We search 17 crystals of space group I4/mmm for one with a longitudinal speed of sound of 8.606 km/s within 0.200 km/s, calculating longitudinal speed of sound with r2SCAN in the unnamed code for one candidate at a time.

Prior values of mean atomic mass for every candidate are given in the table below.

\begin{tabular}{lr}
\hline
candidate & mean atomic mass (u) \\
\hline
Ta8Cr & 167 \\
Na4MgTe2Cl2 & 49 \\
Al4Pt & 61 \\
YSc2InAs4 & 74 \\
V7Co & 52 \\
Ti2MoN3 & 39 \\
Nb3CN2 & 53 \\
ReGe2 & 110 \\
Pd3Mo & 104 \\
Ba8Sb4H2O & 107 \\
Hf2Nb2C3 & 83 \\
BaCu2S2 & 66 \\
HfTi2CN2 & 52 \\
Nb2Si2C3 & 40 \\
K4IBr2Cl & 60 \\
HfTi2N3 & 53 \\
LiPt8 & 174 \\
\hline
\end{tabular}

Earlier results for crystals of space group I4/mmm show that a higher mean atomic mass mostly accompanies a lower longitudinal speed of sound. This trend guides the choice of candidates.

For K4IBr2Cl, the first candidate, the calculated longitudinal speed of sound is 3.163 km/s. The value falls short of the target. Ti2MoN3, whose mean atomic mass is lower at 39 u, is calculated next. It gives 8.667 km/s. With this result, the crystal matching the target of 8.606 km/s is found.